# Finding the biaxial strain in the (001) plane that gives Al4SbAs2P (Pm) a target minimum direct gap

The target is a minimum direct gap of 0.705 eV for Al4SbAs2P (Pm), with a tolerance of 0.010 eV. We vary the biaxial strain in the (001) plane and compute each setting with PBE in GPAW. Runs are possible only at -3, -2, -1 and 0 %, and the search therefore stays within this set.

The first run, at 0 %, gives 0.726 eV. An extreme setting opens the search, and its result exceeds the target. The remaining candidates therefore all lie on one side. The protocol now runs -1 % and records 0.668 eV. The target of 0.705 eV lies between the results for the neighbouring settings -1 % and 0 %, but neither result falls within the tolerance. The closest is 0 % with 0.726 eV. A straight line between the two results reaches the target at about -0.4 %.